# Finding a crystal with a wanted formation energy among crystals that contain niobium

There are 13 crystals that contain niobium to choose from, and the one wanted has a formation energy of -0.69 eV/atom, to within 0.10 eV/atom. Its formation energy is found by calculations with PBEsol in Quantum ESPRESSO 7.5, done for one candidate after another.

From previous calculations, the mean nearest-neighbour distance is known for all of the candidates. These values are collected in the table.

```
candidate       structure  mean nearest-neighbour distance (Å)
RbNbO3               Amm2                                2.079
Nb3InN4             Pm-3m                                2.227
Ba3Zr2Nb2O12         R-3m                                2.155
NbPdSi               Pnma                                2.495
Zr2NbB6              R-3m                                2.028
Hf2TiNbN4             R3m                                2.185
NbVO4                Cmmm                                1.965
Y2TaNbO8               C2                                1.954
BaSr2Zr2Nb2O12        R3m                                2.135
TaNbCr2O8            Imm2                                1.935
Zr3Nb2O10            C2/m                                2.153
NbRu2Mo            P4/mmm                                2.733
TaNbN2             P4/mmm                                2.186
```

The choice of candidates was guided by a trend seen in earlier results for crystals that contain niobium: those with a larger mean nearest-neighbour distance mostly have a higher formation energy. The first calculation is for RbNbO3 and gives -2.56 eV/atom. Since the result is below the target, a crystal with a larger mean nearest-neighbour distance is chosen next. This is NbPdSi, whose mean nearest-neighbour distance is 2.495 Å, and it gives -0.76 eV/atom. This matches the target of -0.69 eV/atom within the tolerance, so the search among the crystals ends here.